## Determination of the biaxial strain in the (0001) plane yielding a specified density for Y2Ge2Te5 (P-3m1)

Calculations with rVV10 in the unnamed plane-wave code were used to find the biaxial strain in the (0001) plane at which Y2Ge2Te5 (P-3m1) attains a density of 5.559 g/cm³, within 0.010 g/cm³. Runs are restricted to the settings -1.5, -0.75, 0, +0.75 and +1.5 %.

At -1.5 %, the first calculation yielded 5.614 g/cm³.

The result up to this point was too high. This, together with the fact that stretching a crystal usually lowers its density, led to -0.75 % being calculated next, and 5.561 g/cm³ was obtained.

The value agrees with the target of 5.559 g/cm³ within the tolerance, and the search was therefore stopped after two runs.